**Matching a required minimum direct gap within a set of crystals of space group R-3m**

The objective was a minimum direct gap of 1.488 eV, within 0.100 eV, from one of 14 crystals of space group R-3m. Candidates were calculated one after another in VASP with PBEsol.

Values of formation energy for all candidates, taken from previous calculations, were as follows.

| candidate | formation energy (eV/atom) |
|---|---|
| CaGeS2 | -1.18 |
| Ca2TeSe | -1.83 |
| K4PdPt | 0.18 |
| K4BrCl3 | -1.95 |
| NaLaTe2 | -1.36 |
| NaInF4 | -2.61 |
| Pb5Se2S3 | -0.55 |
| Na3LiO2 | -1.14 |
| SnSiO4 | -2.05 |
| NaNbN2 | -0.93 |
| Mg6ZnSe7 | -1.13 |
| Ca3P2O8 | -2.98 |
| KNa4AuSb2 | -0.43 |
| MgHgO2 | -1.60 |

Among crystals of space group R-3m, earlier data showed formation energy and minimum direct gap mostly moving in opposite directions: a higher formation energy usually meant a smaller minimum direct gap. Candidates were picked accordingly.

1. A first calculation for NaLaTe2 returned 2.078 eV.
2. With the result too high, the search moved to a higher formation energy: Na3LiO2 (-1.14 eV/atom), which gave 1.087 eV.
3. Drawing a straight line through the last two points gave a formation energy of about -1.23 eV/atom. CaGeS2, with -1.18 eV/atom, was nearest among those left and yielded 1.505 eV.

This crystal satisfied the criterion, and the search was closed.